The search covers 13 crystals that contain chlorine, with the aim of finding a refractive index of 1.88 (tolerance 0.01). Candidates were calculated one after another with r2SCAN in the unnamed code.

The table below lists the minimum direct gap of each candidate as known from earlier calculations.

```
candidate   structure  minimum direct gap (eV)
Na3ClO          Pm-3m                      2.7
RbKCl2         P4/mmm                      5.6
Cs2PtCl3F3       Fmm2                      2.4
Ba4ClF7            Pm                      6.7
KAg2Cl3          Immm                      2.3
K2ICl          P4/mmm                      4.9
Cs2ZrCl6        Fm-3m                      4.1
Ca4ClF7            Pm                      6.6
Cs2PtCl6        Fm-3m                      2.3
K3I2Cl          P-3m1                      4.5
LaClO          P4/nmm                      4.6
Rb2SnCl6        Fm-3m                      3.1
Cs2LiYCl6       Fm-3m                      5.5
```

Earlier results for crystals that contain chlorine show that those with a larger minimum direct gap mostly have a lower refractive index. This trend guided the choice of candidates.

Starting with Ba4ClF7, the refractive index comes out as 1.56.

The value lies below the target. Rb2SnCl6, whose minimum direct gap is smaller at 3.1 eV, was calculated next and gives 1.65.

Since the value falls short of the target, KAg2Cl3 was taken next because of its smaller minimum direct gap of 2.3 eV. The result is 1.88.

The result matches the target of 1.88 within the tolerance, so this is the crystal sought.